Exercise: find the biaxial strain in the (0001) plane for which the volume per atom of Si2GeC (R3m) equals 16.222 Å³ to within 0.080 Å³. We use PBEsol, as implemented in SIESTA 5.4.2. The calculations are limited to the settings 0, +1.5, +3 and +4.5 %.

The first run is at 0 %. It gives 15.982 Å³.

The value so far is too low. We know that stretching a crystal usually gives it more volume. This tells us which side to search. The next setting is +3 %, and it gives 16.778 Å³.

The linear estimate is +0.9 %. Of the available settings, +1.5 % is nearest. It yields 16.372 Å³.

The results for 0 % and +1.5 % lie on either side of 16.222 Å³. These two settings are neighbours. Neither is within the tolerance. We therefore keep +1.5 %, whose result is 16.372 Å³. The target would be reached at about +0.9 % on a straight line between them.

All runs from this exercise are collected in the following table. The order is the order of calculation.

```
strain (%)	volume per atom (Å³)
0	15.982
3	16.778
1.5	16.372
```